Using GPAW with TASK, we search for the pressure at which the minimum direct gap of Be4Te3Se (P-4m2) comes to 2.966 eV within 0.010 eV. The structures used here come from a prior relaxation with r2SCAN. Runs are only possible at the following settings: 0, 2, 4 and 6 GPa.

At 0 GPa, the starting point, the result is 3.065 eV.

Next came 2 GPa, which gave 2.962 eV. It was chosen because the first run, made at the outermost setting, had produced a value that was too high, leaving only the settings on one side. Since this lies within the tolerance, no further runs are needed.